## Looking through point defects in crystals that contain silicon for a given maximum gap near the Fermi level

Among 10 point defects in crystals that contain silicon, which one reaches a maximum gap near the Fermi level of 3.36 eV within 0.20 eV? The maximum gap near the Fermi level is calculated for a single candidate at a time, using PBEsol in Quantum ESPRESSO. For each candidate, the distance to the site's neighbours is available from previous calculations and is listed below.

```
candidate  crystal structure                                          defect  mean distance to neighbours (Å)
Si3Ge7                  Imm2                      Sb-doped, cell of 30 atoms                            2.630
ZnSiO3                   R32                      Cd-doped, cell of 40 atoms                            2.092
BeSiCO                  Pmm2                       N-doped, cell of 32 atoms                            1.759
Si2GeO6                   C2                                         4.17% N                            1.770
SiC                     Imm2  12.5% N, −3% biaxial strain in the (110) plane                            1.891
TiSi3O8                 Immm                      As-doped, cell of 36 atoms                            2.331
SiO2                  P3_221                      Ge-doped, cell of 27 atoms                            1.738
Ba2SiO4                 Pnma                       N-doped, cell of 28 atoms                            1.723
Rb2SiF6                Fm-3m                       O-doped, cell of 36 atoms                            1.730
Ca3SiO5                  R3m                      Cl-doped, cell of 27 atoms                            2.575
```

Among point defects in crystals that contain silicon, a larger distance to the site's neighbours has mostly gone together with a smaller maximum gap near the Fermi level in earlier results. This helps us decide which candidate to try.

Cl-doped Ca3SiO5 goes first, with a maximum gap near the Fermi level of 2.22 eV.

The result is below the target, so we pick a crystal with a smaller distance to the site's neighbours. As-doped TiSi3O8, at 2.331 Å, gives 0.58 eV.

With As-doped TiSi3O8, the result went away from the target, contrary to the rule of thumb. Clearly the distance to the site's neighbours is not the whole story, but we continue. To bring the result up, we choose Si2GeO6 with 4.17% N, whose distance to the site's neighbours is smaller at 1.770 Å. The calculation gives 3.05 eV.

Since this falls short, the next candidate should have a smaller distance to the site's neighbours. We take N-doped Ba2SiO4, with 1.723 Å, and get 3.32 eV.

This is the crystal we were looking for, and the search ends here.